At what biaxial strain in the (111) plane does the strain normal to the plane of ZrPdSn (half-Heusler) reach 0.6 %, within 0.1 %? We answer this with PBEsol calculations in VASP 6.6.1. Runs are limited to -1.5, -0.75, +0.75 and +1.5 %, and no intermediate settings are available.

A first calculation is made at +1.5 % and gives −1.1 %. Physically, a crystal that is stretched in a plane usually gets thinner across it. As the value so far is too low, the next run was made with −0.75 %, which yields 0.6 %. The deviation from the target is now within the tolerance. In all, two runs were made.